The share of Cu replaced by Zn at which the mean nearest-neighbour distance of SrCu5 (P6/mmm) equals 2.6069 Å within 0.0090 Å is sought. Calculations are carried out with r2SCAN in the unnamed plane-wave code. Only the settings 0, 40, 60, 80 and 100 % are available for runs.

The search is started at 80 %, where 2.6680 Å is found. This value is above the target. Since the direction of the required change cannot be inferred from a single run, a second run is made at 60 %, which gives 2.6559 Å.

Moving on in the same direction, a run at 0 % is made, giving 2.5803 Å. The last two runs are joined by a straight line, which meets the target at roughly 21 %. A run at 40 %, the nearest available setting, yields 2.6262 Å. A setting within the tolerance is not found. The results for the adjacent settings 0 % and 40 % lie on either side of the target of 2.6069 Å, each outside the tolerance. Of the two, 40 % is closer, at 2.6262 Å. The target is estimated to be reached at about 23 % by a straight line between them.